YCuO2 (P6_3/mmc): finding the share of Y replaced by Ga that gives a chosen density

Using r2SCAN in VASP 6.6.1, I searched for the share of Y replaced by Ga that brings the density of YCuO2 (P6_3/mmc) to 5.400 g/cm³, within 0.060 g/cm³. Runs can be done at 0, 25, 50, 75 and 100 % and at no other setting.

I started at 50 %, which gave 5.518 g/cm³. The result lies above the target, but one run says nothing about the direction, so I added a run at 25 %. That gave 5.229 g/cm³. This search ended without a match. 25 % and 50 % are next to each other among the available settings, and their results enclose 5.400 g/cm³, yet both fall outside the tolerance. I record 50 % as the closest, with 5.518 g/cm³. Interpolating linearly between them puts the target at about 40 %.